# Candidates among crystals of space group Pm that contain oxygen for a chosen effective electron mass

The search covers 9 crystals of space group Pm that contain oxygen, and ends when a candidate with an effective electron mass of 0.59 mₑ, within 0.02 mₑ, is found. Each PBE calculation is done in VASP 6.6.1. Before these calculations, the structures had been relaxed using PBEsol. Each candidate's band gap is already known from earlier work and is given in the table below.

| candidate | band gap (eV) |
|---|---|
| Si2GeSnO8 | 2.4 |
| LaLuY2O6 | 4.1 |
| La2LuScO6 | 3.6 |
| Zr2HfSiO8 | 2.8 |
| La2LuAlO6 | 3.4 |
| HfSiGe2O8 | 1.9 |
| HfSiSn2O8 | 2.0 |
| Li4Hg2SiGeO8 | 1.5 |
| BaSrTi2O6 | 1.9 |

For crystals of space group Pm that contain oxygen, previous results suggest that the effective electron mass is mostly larger when the band gap is larger, and the candidates are chosen with this in mind.

The search starts with Si2GeSnO8, which gives 0.33 mₑ. The result falls short of the target, so a crystal with a larger band gap is needed. La2LuAlO6, with 3.4 eV, gives 0.58 mₑ. With this result the crystal sought has been found, and the search ends.